## The band gap of crystals of space group Cc: a search for a set value

The task is to find a crystal with a band gap of 0.57 eV, within 0.10 eV. There are 9 crystals of space group Cc to choose from. We calculate them one by one with r2SCAN in GPAW 26.7.0. The crystal structures were relaxed beforehand with PBEsol.

Each candidate's mean atomic mass is known in advance. It is listed below.

```
candidate  mean atomic mass (u)
SiGe                         50
Cu2GeTe3                     97
Cu2GeS3                      49
ZnWSe4                       94
Al2Te3                       87
Al2GaP3                      36
Al2Ga2CO4                    30
Al2S3                        30
Al2Se3                       58
```

We choose the next candidate with a rule from earlier results. For crystals of space group Cc, the band gap is mostly smaller when the mean atomic mass is higher.

We start with Al2S3. The result is 3.35 eV. This is too high. So we pick a crystal with a higher mean atomic mass: Al2Te3, with 87 u. It gives 1.61 eV. This lies above the target. So we move to a higher mean atomic mass. Cu2GeTe3 has 97 u and gives 0.00 eV. Linear estimate puts the mean atomic mass at about 93 u, so ZnWSe4 (94 u) is next. It gives 0.25 eV. After four runs, the search stops. The results and the search rule point to a mean atomic mass between 87 u and 94 u. None of the remaining candidates lies there. The nearest value came from ZnWSe4: 0.25 eV.